**Finding the biaxial strain in the (100) plane that gives Si3Ge3N8 (Cc) a target band gap**

This page tracks a search for the biaxial strain in the (100) plane that brings the band gap of Si3Ge3N8 (Cc) to 4.635 eV within 0.010 eV, with each run done in GPAW at the HSE06@PBE level. These calculations start from structures that had already been relaxed with PBE. Only the settings -1, 0, +1 and +2 % are available for runs, so the search is limited to these.

A first run at 0 % comes out at 4.572 eV. That is below the target. To see which way the value moves, we also ran at +2 % and obtained 4.356 eV. A linear estimate based on the last two runs suggests about −0.6 %, so the next run is at −1 %, which comes out at 4.628 eV. The run at −1 % gives 4.628 eV, which meets the target of 4.635 eV. In total, three runs were needed.